The question was at which pressure the mean nearest-neighbour distance of ReO3 (ReO3 type) reaches 1.845 Å, within 0.002 Å. I answered it with SCAN calculations in GPAW 26.7.0. For the setting itself, the options are limited to 0, 5, 10 and 15 GPa.

I started at 0 GPa, which gave 1.869 Å.

With the current value too high, and given that pressure usually brings the atoms closer together, the sensible next step was 10 GPa. It produced 1.846 Å. That was close enough, so the search ended after two runs.